The shear modulus of 12 crystals of space group F-43m that contain palladium is calculated one by one with PET-OMat-S in UPET until one comes within 2 GPa of 13 GPa.

Earlier calculations provide the mean nearest-neighbour distance for every candidate, as listed in the table.

```
candidate,mean nearest-neighbour distance (Å)
TiPd5,2.7238
ZnBe4Pd,2.3055
LiMgCdPd,2.8237
LiMgPdSn,2.8180
Al4NiPdO8,1.9555
HfPd5,2.7412
Li2InPd,2.7749
ZrHfAlPd,2.8943
Li2AlPd,2.6404
ZnNiCuPd,2.5566
ScZrPd4,2.7982
ZrPd5,2.7477
```

Since earlier results for crystals of space group F-43m that contain palladium show that those with a larger mean nearest-neighbour distance mostly have a lower shear modulus, the mean nearest-neighbour distance of each candidate offered a guide to where its shear modulus would lie.

1. Starting with ZrPd5, the calculation gives 59 GPa.
2. With the value too high, a candidate with a larger mean nearest-neighbour distance follows. ZrHfAlPd, whose mean nearest-neighbour distance is 2.8943 Å, gives 3 GPa.
3. A straight line through the last two results puts the target at a mean nearest-neighbour distance of about 2.8681 Å. Of the candidates left, LiMgCdPd comes nearest (2.8237 Å), and it gives 21 GPa.

The search stops without a match. Based on the values obtained so far, a suitable crystal would need a mean nearest-neighbour distance from 2.8237 Å to 2.8943 Å, and no remaining candidate has one in that range. Of the crystals computed, LiMgCdPd came nearest, with 21 GPa.